Using VASP 6.6.1 with r2SCAN, runs at several values of the biaxial strain in the (001) plane are made until the mean nearest-neighbour distance of TaNbAsP (Pmm2) is within 0.001 Å of 2.562 Å. Runs are available only at the following settings: -1.5, -0.75, 0, +0.75 and +1.5 %.

The first calculation is done at +1.5 % and comes out at 2.576 Å. The value so far is too high. Since stretching a crystal usually moves its atoms apart, the next setting to try is 0 %, and it gives 2.562 Å. That falls within the tolerance, which completes the search in two runs.